We look for the biaxial strain in the (001) plane at which the mean nearest-neighbour distance of Ba2ZrSnO6 (P4/mmm) reaches 2.211 Å within 0.002 Å, and answer this with PBEsol calculations in VASP 6.6.1. Calculations are possible at -2.4, -1.2, 0, +1.2 and +2.4 % and at no intermediate or further settings.

The first run, at 0 %, gives 2.238 Å. The value so far is too high. Since stretching a crystal usually moves its atoms apart, the next run moves to -1.2 %, which gives 2.228 Å. From a linear estimate through the last two runs, the target lies at about -3.2 %. The closest setting we can use is -2.4 %, which gives 2.210 Å. This is close enough to the target of 2.211 Å, which ends the search after three runs.